For BaCdAsF (P4/nmm), the volume per atom depends on the strain along [001] under uniaxial stress. Runs with rev-vdW-DF2 in CP2K are used to find where it equals 24.19 Å³, within 0.02 Å³. Only the settings 0, +1, +2 and +3 % can be computed.

Starting at 0 %, we obtain 23.95 Å³.

The value so far is too low. It is known that stretching a crystal usually gives it more volume. The next setting is therefore +1 %, on the side this points to. It gives 24.06 Å³.

A straight line through the last two runs reaches the target at about +2.2 %. The nearest available setting is +2 %, and it gives 24.18 Å³.

With 24.18 Å³, the run at +2 % satisfies the target of 24.19 Å³.